A crystal with a chosen change in volume per atom among bismuth-doped crystals

The task is to find which of 10 bismuth-doped crystals has a change in volume per atom of 0.445 %, within 0.100 %. The change in volume per atom is calculated for one candidate at a time, with MACE-MPA-0 in MACE 0.3.16. Earlier calculations give the distance to the site's neighbours of each candidate. The table lists them.

```
candidate    crystal structure                                                                defect  mean distance to neighbours (Å)
Mg2Hg2TeSe3               P3m1                                            Bi-doped, cell of 32 atoms                            2.789
ZrTi2N3                  P-3m1                                            Bi-doped, cell of 24 atoms                            2.416
CaRuPb2O6                  R-3                                            Bi-doped, cell of 30 atoms                            2.396
Si3GeO8                   Cmmm                                            Bi-doped, cell of 48 atoms                            2.081
WO3                     P4/ncc                                            Bi-doped, cell of 32 atoms                            2.086
Ta2NbN3                  P-62m                                            Bi-doped, cell of 36 atoms                            2.374
ZrTaNb2N4                 P3m1  Bi-doped, −2.4% biaxial strain in the (0001) plane, cell of 32 atoms                            2.352
Sn2PbTeSe2                P2_1                                            Bi-doped, cell of 24 atoms                            3.125
MgSe                  wurtzite                                            Bi-doped, cell of 72 atoms                            2.768
Si7Ge                     Amm2                                            Bi-doped, cell of 32 atoms                            2.644
```

The candidates are bismuth-doped crystals. For such bismuth-doped crystals, earlier results link a larger distance to the site's neighbours with a smaller change in volume per atom in most cases. The choice relies on this link.

The first candidate is Bi-doped Si3GeO8. Its change in volume per atom comes out at 4.790 %. This lies above the target. The search moves to a larger distance to the site's neighbours. The candidate is Bi-doped Sn2PbTeSe2 (3.125 Å), and it gives 0.121 %. That is too low. The next candidate has a smaller distance to the site's neighbours. It is Bi-doped MgSe, with a distance to the site's neighbours of 2.768 Å. It gives 1.258 %. Too high. The next pick is Bi-doped Mg2Hg2TeSe3, whose distance to the site's neighbours is larger, at 2.789 Å. The result is 0.448 %. This is the crystal sought. The search is complete.